### Finding the share of Sn replaced by C at which Si3Sn (P3m1) reaches a target lattice parameter a

The aim is to find the share of Sn replaced by C at which the lattice parameter a of Si3Sn (P3m1) equals 3.382 Å to within 0.030 Å. I use PBEsol calculations carried out with GPAW. I could only run calculations at 0, 25, 75 and 100 %, so the answer is restricted to these settings.

A first calculation at 75 % results in 3.594 Å.

The value lies above the target. With only one point I cannot tell the direction, so I try 25 % next and obtain 3.880 Å.

The last step went in the wrong direction, so I turn to 100 %, on the other side. This gives 3.369 Å.

With 3.369 Å at 100 %, the target of 3.382 Å is reached after three runs.

Interpolated between the runs, the exact value of 3.382 Å lies at about 98.6 %.

Below, the runs appear in the order of their execution.

| share replaced (%) | a (Å) |
|---|---|
| 75 | 3.594 |
| 25 | 3.880 |
| 100 | 3.369 |